**Search over strain along [110] under uniaxial stress for a target volume per atom in AlAs (zinc blende)**

The following runs, performed with r2SCAN in the unnamed plane-wave code, seek the strain along [110] under uniaxial stress that brings the volume per atom of AlAs (zinc blende) to 22.67 Å³, with a tolerance of 0.04 Å³. Calculations are available only at the following settings: -3, -1.5, 0, +1.5 and +3 %.

At 0 %, the initial calculation yields 22.88 Å³.
So far the result is too high. It is known that stretching a crystal usually gives it more volume. The search therefore moves to -3 %, which yields 22.51 Å³.
The straight line defined by the last two runs meets the target at approximately -1.7 %. The next run is therefore made at -1.5 %, the nearest available setting, giving 22.70 Å³.
The result is within the tolerance, so no further run is needed. In total, three runs were made.